Calculations with r2SCAN in the unnamed plane-wave code are used to answer one question: at which share of Li replaced by Na does LiCuO (I4/mmm) reach a density of 3.851 g/cm³, within 0.020 g/cm³? Runs can only be made at 0, 25, 50, 75 and 100 %.

We start at 25 %. The result is 4.043 g/cm³.

The result is too high, but one point alone does not show the direction. A second run at 75 % gives 3.857 g/cm³. At 75 % we obtain 3.857 g/cm³, and the target is met. In total the search took two runs.